For Ti3Al2Mo3C4 (P3m1), which pressure brings the mean nearest-neighbour distance to 2.1931 Å? We accept a result within 0.0010 Å. Calculations are done with PET-OMat-S, using UPET. The available settings are 0, 2.5, 5, 7.5 and 10 GPa. No other values can be run.

We start at 0 GPa. The result is 2.2214 Å. We try 5 GPa next, because the value is too high and pressure usually brings the atoms closer together. The run gives 2.2066 Å.

Draw a straight line through the last two points. It hits the target near 9.6 GPa. The next run is at 10 GPa and gives 2.1934 Å. Close enough. The search stops after three runs.